The goal is a mean nearest-neighbour distance of 2.4464 Å, within 0.0020 Å, for Hf3CoNiSi3 (Amm2), and the setting we vary is the biaxial strain in the (001) plane. All runs use SevenNet-0 in SevenNet. Runs are only possible at the following settings: -1.6, -0.8, 0, +0.8 and +1.6 %.

The first run, at 0 %, gives 2.4550 Å. Our current value is too high. Physics points the way here: stretching a crystal usually moves its atoms apart. Following that, we moved to -1.6 % and obtained 2.4411 Å. A straight line through the last two runs reaches the target at about -0.99 %. The nearest available setting is -0.8 %, and it gives 2.4478 Å. That is close enough to the target of 2.4464 Å, and no further runs are needed.